**Finding the biaxial strain in the (001) plane that gives CuBSe2 (I-42d) a chosen mean nearest-neighbour distance**

Using Quantum ESPRESSO with vdW-DF-cx, runs at several values of the biaxial strain in the (001) plane are made until the mean nearest-neighbour distance of CuBSe2 (I-42d) is within 0.001 Å of 2.127 Å. Runs are available only at the following settings: -4.5, -3, -1.5 and 0 %.

Starting at 0 %, the calculation gives 2.154 Å. So far the result is too high. It is known that stretching a crystal usually moves its atoms apart, which points the search toward -3 %. That run gives 2.136 Å. Drawing a straight line through the last two results puts the target near -4.5 %. The closest setting on offer is -4.5 %, and it gives 2.127 Å. That is within the tolerance, so the search ends here.